Among 14 crystals of space group P-4m2, I searched for one with a Debye temperature of 469.9 K, within 8.0 K. The calculations used PET-OMat-S in UPET, one candidate per run.

The volume per atom of every candidate is already known from earlier calculations. I have listed them below.

| candidate | volume per atom (Å³) |
|---|---|
| Al3GaSb2As2 | 26.7 |
| In3AsP2 | 27.5 |
| Ga2AsP | 22.3 |
| Y2AlInN4 | 15.2 |
| Sc2Au2GeSn | 21.9 |
| TiV3Cr8 | 12.8 |
| GaAlP2 | 20.9 |
| GaAlSb2 | 30.1 |
| Hf3TiMo8 | 17.8 |
| GaInAs2 | 26.7 |
| TiV3Mn8 | 12.0 |
| MnCo4Ni3 | 11.0 |
| GaAlAs2 | 23.7 |
| Mg2Cu2SnSb | 20.1 |

Earlier results for crystals of space group P-4m2 show that those with a larger volume per atom mostly have a lower Debye temperature. I used that to choose among the candidates.

The first candidate is Al3GaSb2As2. Its Debye temperature comes out as 307.9 K. The value is too low. Next came Y2AlInN4, with a smaller volume per atom of 15.2 Å³. That gives 400.8 K. That is too low. So the next candidate has a smaller volume per atom: TiV3Mn8, at 12.0 Å³. It gives 416.1 K. This falls short. MnCo4Ni3 has a smaller volume per atom, 11.0 Å³, so I tried it next. It gives 473.1 K. So this is the crystal that meets 469.9 K.